### Screening films with (001) faces by electron affinity

The question here is which of 11 films with (001) faces has an electron affinity of 3.15 eV, within 0.07 eV. We calculate the electron affinity one candidate at a time, with AM05 in SIESTA 5.4.2.

The table below lists the mean nearest-neighbour distance of each candidate, taken from earlier calculations.

| candidate | crystal structure | film | mean nearest-neighbour distance (Å) |
|---|---|---|---|
| Zn3SbP5(001) | – | 14 Å, Sb at the surface | 2.26 |
| MgS(001) | rock salt | 15.5 Å | 2.57 |
| NaBr(001) | rock salt | 11.9 Å | 2.98 |
| RbReO4(001) | I4_1/a | 16.2 Å | 1.95 |
| ZrHfO4(001) | P2_1 | 10.5 Å | 2.02 |
| PbF2(001) | Pnma | 11.7 Å | 2.42 |
| AgAsO2(001) | C2 | 12.6 Å | 1.92 |
| ZnP2(001) | – | 14 Å, P at the surface | 2.23 |
| Zn3AsP5(001) | – | 14 Å, As at the surface | 2.25 |
| YNbO4(001) | P2/c | 10.5 Å | 1.95 |
| Ta2ZnO6(001) | P4_2/mnm | 4.6 Å | 1.85 |

Among films with (001) faces, a larger mean nearest-neighbour distance has mostly gone with a smaller electron affinity in earlier results, and the search uses this to choose candidates.

1. We start with Zn3AsP5(001), which gives 3.04 eV.
2. The result is below the target. Next is ZnP2(001), whose mean nearest-neighbour distance is smaller at 2.23 Å, and it comes out at 3.19 eV.

The result lies within the tolerance, which makes this crystal the answer.